This section finds the pressure that gives InCuO2 (P6_3/mmc) an isotopically pure lattice thermal conductivity at 300 K of 15.7 W/(m K), within 0.3 W/(m K). All runs used PET-MAD-S 1.6+D3(BJ) as implemented in UPET. Only 0, 2, 4 and 8 GPa are available as settings for the runs.

At 0 GPa, the result is 16.8 W/(m K). The first run, at one end of the range of settings, gave a value above the target. All remaining settings lay on one side of it. We therefore ran 4 GPa next, which gave 14.9 W/(m K). The linear estimate is 2.3 GPa. The nearest setting we can use is 2 GPa. It gives 15.9 W/(m K). The target was 15.7 W/(m K), and this result is within the tolerance. The search ended after three runs.

All runs described above are collected in the following table, in order.

<table>
<tr><th>pressure (GPa)</th><th>lattice thermal conductivity at 300 K, single isotopes (W/(m K))</th></tr>
<tr><td>0</td><td>16.8</td></tr>
<tr><td>4</td><td>14.9</td></tr>
<tr><td>2</td><td>15.9</td></tr>
</table>